We search for the share of Sr replaced by Pb at which the lattice parameter a of Sr3MgNb2O9 (P-3m1) equals 5.7050 Å within 0.0020 Å, using PBE in the unnamed code. Runs can only be done at 0, 33.3, 66.7 and 100 %. Nothing in between is available.

The first run, at 66.7 %, gives 5.7325 Å. With the value too high and no trend from one run, the next calculation at 0 % gives 5.7048 Å. The target of 5.7050 Å is met within the tolerance, and the search finishes after two runs. An exact value of 5.7050 Å would lie at about 0.5 %, by interpolation between runs.